Target: density of 4.57 g/cm³ for In4CdP4S (R3m), within 0.01 g/cm³. Setting to vary: biaxial strain in the (0001) plane. Calculations with HSE06 in VASP 6.6.1. The available settings are -1, 0, +1 and +2 %. Nothing in between can be run.

First calculation at 0 % gives 4.71 g/cm³.

So far the value is too high. We know that stretching a crystal usually lowers its density. That points to +1 %, which gives 4.64 g/cm³.

By a straight line through the last two points, the target lies at about +2.0 %. The run at +2 %, the closest setting available, gives 4.58 g/cm³.

Close enough to 4.57 g/cm³. Search done after three runs.